## LuTiClO3 (C2/m): adjusting biaxial strain in the (010) plane to reach a chosen density

Goal: find the biaxial strain in the (010) plane at which the density of LuTiClO3 (C2/m) reaches 5.74 g/cm³, within 0.01 g/cm³. We run PET-MAD-S 1.6 calculations in UPET. The only settings we can calculate are -1.6, -0.8, 0, +0.8 and +1.6 %.

At 0 % the calculation returns 5.85 g/cm³. We know that stretching a crystal usually lowers its density. With the value too high, the next setting is +0.8 %, and it returns 5.80 g/cm³. From the last two runs a straight line gives roughly +1.76 %. We take +1.6 % as the nearest setting. Result: 5.74 g/cm³. This is within the tolerance, so the search stops here.